## Selection of a crystal with a specified minimum direct gap from crystals of space group P3m1

The aim was to identify, among 11 crystals of space group P3m1, a crystal whose minimum direct gap equals 1.852 eV to within 0.100 eV. Calculations at the LAK level were run with VASP for one candidate at a time. All structures had been relaxed previously, using PBE.

The following table lists the candidates together with their known mean atomic mass.

| candidate | mean atomic mass (u) |
|---|---|
| CaGaGeH | 46 |
| Ga2BAs3 | 63 |
| Si3Sn | 51 |
| MgZn2O3 | 34 |
| GaIn3N4 | 59 |
| Cd3Hg3Se5S | 114 |
| Si5SnC6 | 28 |
| AlGa2In3N6 | 50 |
| MgCdS2 | 50 |
| La3YO6 | 60 |
| MgCd3Te4 | 109 |

For crystals of space group P3m1, it was found earlier that the minimum direct gap is mostly smaller where the mean atomic mass is higher. This trend is used in selecting candidates.

The search was started with Si5SnC6. Its minimum direct gap was found to be 3.183 eV. A result above the target was obtained, so Si3Sn was selected, having a higher mean atomic mass of 51 u. The calculation gave 0.613 eV. Since the last result was too low, a candidate with a lower mean atomic mass was taken. For CaGaGeH (46 u), 1.464 eV was obtained. The value falls short of the target. Accordingly, MgZn2O3, whose mean atomic mass is lower at 34 u, was calculated next and yielded 1.812 eV. This crystal meets the tolerance and is recorded as the result of the search, which required four runs.